This report covers a search for the pressure that gives PbSe (rock salt) a band gap of 0.42 eV within 0.02 eV, based on SCAN calculations in GPAW. The available settings are limited to 0, 2, 4 and 6 GPa, and no runs are possible in between.

The first run, at 0 GPa, gives 0.54 eV.

Setting 2 GPa was chosen next. The first run, at the end of the available range, had given a value above the target, which leaves only settings on one side. The run with 2 GPa gives 0.42 eV.

This is within tolerance of the target, and the search ends.